Selecting a crystal from crystals of space group P4/mmm that contain tellurium by its entropy at 298 K

Among 12 crystals of space group P4/mmm that contain tellurium, we seek one whose entropy at 298 K equals 48.36 J/(K·mol of atoms) within 0.40 J/(K·mol of atoms), evaluating the candidates one after another with PET-OMAD-S in UPET 0.3.1.

The mean nearest-neighbour distance of each candidate is known from earlier calculations and is listed in the following table.

| candidate | mean nearest-neighbour distance (Å) |
|---|---|
| Sr2TeS | 3.160 |
| La2PTe | 3.099 |
| Sr2TeSe | 3.210 |
| K4TeSe | 3.362 |
| Ba2TeSe | 3.384 |
| Ca2TeS | 2.998 |
| Ba2TeS | 3.339 |
| CaPbTe2 | 3.191 |
| SrCaTe2 | 3.231 |
| Cd3SnTe4 | 3.001 |
| BaSrTe2 | 3.397 |
| Ca2TeSe | 3.048 |

Previous results for crystals of space group P4/mmm that contain tellurium suggest that their entropy at 298 K mostly rises with the mean nearest-neighbour distance, being higher where the mean nearest-neighbour distance is larger. This relation guided which candidates were tried. The first calculation, for Ba2TeSe, yields 49.52 J/(K·mol of atoms). Since the result lies above the target, we turn to a crystal with a smaller mean nearest-neighbour distance, namely Ba2TeS (3.339 Å), which yields 47.99 J/(K·mol of atoms). That places it within the tolerance, and the search concludes after two runs.